Goal of this workflow: among 10 crystals that contain nickel, find one whose mean nearest-neighbour distance is within 0.010 Å of 2.446 Å. The candidates are calculated one at a time in SIESTA 5.4.2 at the PBE level. We already have the mean atomic mass of all candidates. Here it is:

```
candidate,structure,mean atomic mass (u)
Ni6Bi5Sb,R32,126.6
NiSb,NiAs type,90.2
CoNi3Sn4,P2/m,88.7
NiPdGe2,Pmn2_1,77.6
Hf2NiIr,P4/mmm,152.0
Ni4SiGe,P-6m2,55.9
NiPdPt2Ge4,Pm,105.7
Fe4Co3Ni,P4/mmm,57.4
VNiF,R3m,42.9
Co2Ni4PdPt,Pmmm,81.8
```

Previous results for crystals that contain nickel show mean nearest-neighbour distance mostly increasing with mean atomic mass, so the candidates are chosen with that in mind.

Our first calculation is for VNiF, with a result of 2.191 Å.

We need to go up, so we try NiSb, whose mean atomic mass of 90.2 u is higher. The calculation gives 2.608 Å.

Going by a straight line through the last two points, the target should sit at a mean atomic mass of about 71.8 u. The best match still available is NiPdGe2, with 77.6 u. Its result is 2.452 Å.

Since the value is within the tolerance, this is the crystal the search was meant to find.